The aim is to find the pressure at which the volume per atom of InSn (Cmme) reaches 27.607 Å³, to within 0.050 Å³. The volume per atom is calculated with rev-vdW-DF2 in CP2K. Calculations are available only at the following settings: 0, 0.5, 1 and 1.5 GPa.

Starting at 0.5 GPa, the result is 28.285 Å³.

It is known that pressure lowers the volume per atom. With the current value too high, the next run therefore uses 1.5 GPa and returns 27.633 Å³. This is within the tolerance, and the search ends after two runs.